**Finding the biaxial strain in the (001) plane that gives ZrO2 (P4_2/mnm) the density we want**

This example shows how to search for the biaxial strain in the (001) plane that brings the density of ZrO2 (P4_2/mnm) to 5.33 g/cm³, within 0.01 g/cm³. Each run is a rigid-ion Morse calculation in LAMMPS 22 Jul 2025. Each calculation has to use one of the settings listed here: -2.25, -1.5, -0.75 and 0 %.

At -1.5 %, the first run comes out at 5.43 g/cm³. So far the value is too high. Since stretching a crystal usually lowers its density, the next setting to try is -0.75 %, which gives 5.38 g/cm³. A straight line through the last two runs reaches the target at about 0.00 %. The nearest setting available is 0 %, which gives 5.33 g/cm³. That is close enough to the target of 5.33 g/cm³, and we can stop.